Target band gap in crystals of space group R3

Goal: find one of 11 crystals of space group R3 with a band gap of 2.712 eV, within 0.100 eV. Candidates are calculated one by one with PBE+D3(BJ) in GPAW 26.7.0. Below is the formation energy for each candidate. These values come from earlier calculations.

```json
[
  {"candidate": "ScSbI6", "formation energy (eV/atom)": -1.1515},
  {"candidate": "Sn3SeS5", "formation energy (eV/atom)": -0.5230},
  {"candidate": "BiSb3I12", "formation energy (eV/atom)": -0.7138},
  {"candidate": "TaNbH2O6", "formation energy (eV/atom)": -1.7408},
  {"candidate": "TaSbH2S6", "formation energy (eV/atom)": -0.2266},
  {"candidate": "ZrHfTiSe6", "formation energy (eV/atom)": -1.2543},
  {"candidate": "TaNbH2Se6", "formation energy (eV/atom)": -0.3151},
  {"candidate": "CrMoGe2Te6", "formation energy (eV/atom)": -0.0780},
  {"candidate": "SnSb2O6", "formation energy (eV/atom)": -1.2703},
  {"candidate": "Li3SI", "formation energy (eV/atom)": -1.4056},
  {"candidate": "TiNiCl6", "formation energy (eV/atom)": -1.3095}
]
```

Earlier results for crystals of space group R3 show that those with a higher formation energy mostly have a smaller band gap. This guides the choice.

Candidate 1 is TiNiCl6, with a result of 1.286 eV. This falls short. The next candidate, TaNbH2O6, has a lower formation energy of −1.7408 eV/atom. Its result is 2.678 eV. The search is complete. This is the crystal it was looking for.